The question here is which biaxial strain in the (0001) plane gives AlCuTe2 (P3m1) a volume per atom of 25.965 Å³, within 0.040 Å³. I calculated it with LDA in GPAW 26.7.0. The only settings available for runs are -1, -0.5, 0, +0.5 and +1 %.

Starting at 0 %, I get 26.128 Å³.

The result so far is too high. Since stretching a crystal usually gives it more volume, I moved to −0.5 %, which gives 25.944 Å³.

This run meets the target. The answer is −0.5 %, giving 25.944 Å³.

For exactly 25.965 Å³, interpolation between the runs gives about −0.443 %.